Identification of a crystal with a target minimum direct gap among crystals that contain carbon

The question to be answered is which of 8 crystals that contain carbon has a minimum direct gap of 2.108 eV, within 0.060 eV. The minimum direct gap is calculated for one candidate at a time with RPBE in VASP 6.6.1. The geometries were taken from an earlier relaxation carried out with PBE. The following table gives the known mean atomic mass of every candidate.

| candidate | structure | mean atomic mass (u) |
|---|---|---|
| SiC | R3m | 20.05 |
| HfSn3C4 | P-43m | 72.83 |
| Si4PbC5 | R3m | 37.96 |
| Al4C3 | R-3m | 20.57 |
| GeSnC2 | P3m1 | 53.84 |
| Li2Be2CS | P4mm | 12.66 |
| SnC | P6_3mc | 65.36 |
| B4C3 | R-3m | 11.32 |

Among crystals that contain carbon, a higher mean atomic mass has mostly been found to go with a smaller minimum direct gap. The choice of candidates is guided accordingly.

A first calculation is made for Si4PbC5, giving 0.991 eV. A value below the target calls for a crystal with a lower mean atomic mass. The choice falls on B4C3 (11.32 u), which yields 2.368 eV. If the last two results are joined by a straight line, the target corresponds to a mean atomic mass of roughly 16.35 u. Among those not yet calculated, Li2Be2CS (12.66 u) is nearest, and the result is 2.102 eV. This crystal is therefore the one sought, and the search is ended.